**Choice of strain along [010] under uniaxial stress for a required density in WSnO5 (C2)**

The density of WSnO5 (C2) depends on the strain along [010] under uniaxial stress. Target: 7.236 g/cm³, tolerance 0.005 g/cm³. Each run is a MACE-MPA-0 calculation in MACE 0.3.16. We can run at 0, +1, +2 and +3 % and at no other setting.

We begin at 0 % and get 7.304 g/cm³.

Current result: too high. From physics, stretching a crystal usually lowers its density. So the search moves to +1 %. Result: 7.271 g/cm³.

The last two points, joined by a straight line, hit the target near +2.1 %. Next run: +2 %. Result: 7.238 g/cm³.

That meets the target of 7.236 g/cm³ within the tolerance. No further runs are needed.